The target is a band gap of 3.96 eV for SiO2 (P4_12_12), with a tolerance of 0.02 eV. The thickness of a film with (001) faces is varied, and each setting is calculated with r2SCAN in VASP. All structures come from an earlier relaxation with PBEsol. Only the values 5.3, 7, 8.8 and 10.6 Å can be sampled in the calculations.

The first run, at 7 Å, gives 4.15 eV.

The value is too high. With one run, the direction is not yet known. A second run at 10.6 Å gives 4.27 eV.

The direction was wrong. A run on the other side, at 5.3 Å, gives 3.95 eV.

The value is within the tolerance. No further runs are needed. The search took three runs.